## Locating a wanted density of states at the Fermi level among crystals that contain titanium

The task is to find, among 13 crystals that contain titanium, a crystal whose density of states at the Fermi level lies within 0.04 states/eV per atom of 0.37 states/eV per atom. Candidates are calculated one after the other with r2SCAN in the unnamed plane-wave code. The following table lists the candidates and their mean atomic masses, which are already known.

| candidate | structure | mean atomic mass (u) |
|---|---|---|
| MgTiTlAg | F-43m | 96.1 |
| TiNbMo2 | Heusler | 83.2 |
| Ti4In2CO | P-3m1 | 56.1 |
| Ti3Zn | Cu3Au type | 52.2 |
| TiWSi4 | F222 | 57.3 |
| Ti6Si2B | P-62m | 39.4 |
| TiB2 | P6/mmm | 23.2 |
| Ti4In2NO | P-3m1 | 56.4 |
| ScTiN2 | P4/mmm | 30.2 |
| LaTiO3 | P3m1 | 47.0 |
| Ti3Ag | Cu3Au type | 62.9 |
| Ti3W3SiGe2 | P-62m | 96.5 |
| TiAlW | P-6m2 | 86.2 |

Among crystals that contain titanium, a higher mean atomic mass has mostly gone with a higher density of states at the Fermi level in earlier results, and the search uses this as a guide.

TiNbMo2 is calculated first. Its density of states at the Fermi level is 1.15 states/eV per atom. The result is too high. Turning to a lower mean atomic mass, the next candidate is LaTiO3 (47.0 u), which gives 0.37 states/eV per atom. The search ends here, as this crystal is the one that was looked for.